**Targeting a given elastic constant C11 within crystals of space group R3m**

Which of 11 crystals of space group R3m has an elastic constant C11 of 57.83 GPa within 10.00 GPa? To answer this, the elastic constant C11 was calculated candidate by candidate using PET-OMAD-S in UPET 0.3.1. The table below lists the mean nearest-neighbour distance of each candidate as known from earlier calculations.

| candidate | mean nearest-neighbour distance (Å) |
|---|---|
| LiAsSe2 | 2.7129 |
| Cd2AsCl | 2.5984 |
| BeCdSeS | 2.2273 |
| W2Si3C5 | 1.9247 |
| MgTe | 2.7861 |
| VWPC | 2.1737 |
| AlBSbN | 1.8375 |
| TaSiC2 | 1.9582 |
| SnPb4Te4Se | 3.1498 |
| B2SbAs | 2.1156 |
| GaB4P2N3 | 1.6639 |

Among crystals of space group R3m, a larger mean nearest-neighbour distance has mostly gone with a lower elastic constant C11 in earlier results, and the selection was made accordingly.

For AlBSbN, the first candidate, the calculated elastic constant C11 is 249.27 GPa. The value lies above the target. Cd2AsCl, whose mean nearest-neighbour distance is larger at 2.5984 Å, was calculated next and gives 67.50 GPa. With this result within the tolerance, the search is complete. It required two runs.